**Worked example: which biaxial strain in the (001) plane yields the wanted band gap for SiGeO4 (I4_1md)**

Our target is a band gap of 4.2 eV for SiGeO4 (I4_1md), with a tolerance of 0.1 eV. The quantity to vary is the biaxial strain in the (001) plane. Calculations are done with r2SCAN in the unnamed code. The allowed settings are -3, -1.5, 0, +1.5 and +3 %, and no others.

Start with a run at 0 %. This gives 4.0 eV. That is too low. A single point does not show the trend. A run at +3 % gives 3.7 eV.

A straight line through the last two runs reaches the target at about -2.0 %. The nearest available setting is -1.5 %. It gives 4.2 eV. This lies within the tolerance, so we are done.